Among 14 silver-doped crystals, the aim was to find one with a maximum gap near the Fermi level of 0.727 eV, within 0.100 eV. Each candidate was calculated separately with r2SCAN in the unnamed plane-wave code.

Earlier calculations had given the change in volume per atom for each candidate, as shown in the following table.

```
candidate    crystal structure                      defect  change in volume (%)
ZnSiO3                     R-3  Ag-doped, cell of 40 atoms                   2.1
Mg3Zn5O8                    Cm  Ag-doped, cell of 32 atoms                   1.9
CaSO4                     Cmcm  Ag-doped, cell of 48 atoms                  −0.3
Mg2Zn3O5                  Imm2  Ag-doped, cell of 30 atoms                   1.7
MgGeP2                   I-42d  Ag-doped, cell of 40 atoms                  −0.5
Si3SnO8                   Immm  Ag-doped, cell of 48 atoms                   3.0
SrCaZn4P4                 C2/m  Ag-doped, cell of 30 atoms                   0.6
ZrO2                    Pca2_1  Ag-doped, cell of 24 atoms                   0.0
MgSe                 rock salt  Ag-doped, cell of 54 atoms                   0.2
Sn2Pb4Te5Se               P3m1  Ag-doped, cell of 36 atoms                  −2.6
MgCN2                     R-3m  Ag-doped, cell of 64 atoms                   1.1
Pb2SeS                  P4/mmm  Ag-doped, cell of 32 atoms                  −2.1
Zn2GaCuS4                I-42m  Ag-doped, cell of 32 atoms                   1.2
Sc4C3                    I-43d  Ag-doped, cell of 28 atoms                  −0.6
```

Since earlier results for silver-doped crystals mostly paired a larger change in volume per atom with a larger maximum gap near the Fermi level, this was used to decide which candidate to try.

The first calculation was for Ag-doped SrCaZn4P4, and the result was 1.033 eV. To bring the value down, a candidate with a smaller change in volume per atom was needed. The choice was Ag-doped MgSe, at 0.2 %, and its result was 2.121 eV. The result for Ag-doped MgSe moved away from the target, against the rule of thumb, which showed that the change in volume per atom was not all that mattered. The search continued. Since the result was above the target, I moved to a smaller change in volume per atom and took Ag-doped Sc4C3 (−0.6 %). This gave 0.651 eV. This matched the target of 0.727 eV, and the search was stopped.